This search goes through 12 crystals of space group R-3 looking for a minimum direct gap of 0.7 eV within 0.1 eV. The minimum direct gap of each candidate comes from a separate PBE calculation in Quantum ESPRESSO 7.5. We started from structures that had been relaxed with PBEsol.

Each candidate's mean atomic mass is available from the outset and is listed below.

| candidate | mean atomic mass (u) |
|---|---|
| Cu3BiS3 | 71 |
| CsBrF6 | 41 |
| YCu3Te3 | 95 |
| KBrF6 | 29 |
| RbBrF6 | 35 |
| MgMnO3 | 25 |
| ScCu3S3 | 47 |
| SnPb6Te7 | 161 |
| NaBrF6 | 27 |
| LiBrF6 | 25 |
| Al2O3 | 20 |
| CdSnO3 | 56 |

Previous results for crystals of space group R-3 show minimum direct gap mostly decreasing as mean atomic mass increases, so the candidates are chosen with that in mind.

First up is CdSnO3. The calculation gives a minimum direct gap of 1.3 eV.

The result is above the target. Next is Cu3BiS3, whose mean atomic mass is higher at 71 u, and it comes out at 0.7 eV.

This crystal meets the target within the tolerance. The search took two runs in total.